# The mean nearest-neighbour distance of MgF2 (rutile) as a function of biaxial strain in the (001) plane

This section determines the biaxial strain in the (001) plane at which the mean nearest-neighbour distance of MgF2 (rutile) reaches 2.0216 Å, within 0.0040 Å. The answer is obtained from PBE calculations in SIESTA 5.4.2. The available runs are restricted to the settings -2, -1, 0, +1 and +2 %.

Starting at 0 %, the calculation returns 2.0134 Å. It is known that stretching a crystal usually moves its atoms apart. With the present value too low, the appropriate next setting is +1 %, and it gives 2.0326 Å. Neither 0 % nor +1 %, which are neighbours among the available settings, gives a result within the tolerance, although the target of 2.0216 Å lies between them. The nearest is 0 % with 2.0134 Å. Interpolating linearly, the target would be reached at about +0.4 %.